This experiment determines, with PBEsol in VASP 6.6.1, the biaxial strain in the (001) plane at which Ba2MgWO6 (Fm-3m) has a static permittivity within 0.20 of 24.38. The protocol allows calculations at -1.6, -0.8, 0, +0.8 and +1.6 % and at no intermediate or further settings.

At 0 % the first result is 21.35. With the result below the target and only one point available, a probe at +0.8 % follows and yields 22.52. Drawing a straight line through the two latest results puts the target near +2.07 %, so the next run is at +1.6 %. It gives 24.28. The value is within the tolerance, which ends the search after three runs.